NbW3Se8 (Pmm2): finding the right strain along [100] under uniaxial stress for a target volume per atom

So for NbW3Se8 (Pmm2), we're looking for the strain along [100] under uniaxial stress where the volume per atom comes out at 19.85 Å³, within 0.02 Å³. The runs are PBE+D3(BJ), done in VASP. We can't pick any setting we like. We can run at -3, -2, -1 and 0 %, and only there.

We start at −3 %. That gives 19.70 Å³. The last value was too low. We know stretching a crystal usually gives it more volume. That tells us the side to search. −1 % is next, and it gives 19.97 Å³.

The straight line through the last two results reaches the target near −1.9 %. So next is −2 %, the closest we have. That gives 19.84 Å³. This one is within the tolerance. So we are finished. It took three runs.